This memo records a search for the biaxial strain in the (001) plane at which Ba3Zr2S7 (I4/mmm) reaches a minimum direct gap of 1.469 eV, give or take 0.005 eV. All runs use HSEsol in the unnamed code. The geometries come from an earlier relaxation with PBE. I can run the calculation at -2.4, -1.6, -0.8 and 0 % and at no other setting.

A first calculation at 0 % yields 1.532 eV. The first run was at the end of the setting range, and its value was too high. With only one direction left, I moved to −1.6 %, which gave 1.471 eV. This meets the target: at −1.6 % the result is 1.471 eV. The search took two runs.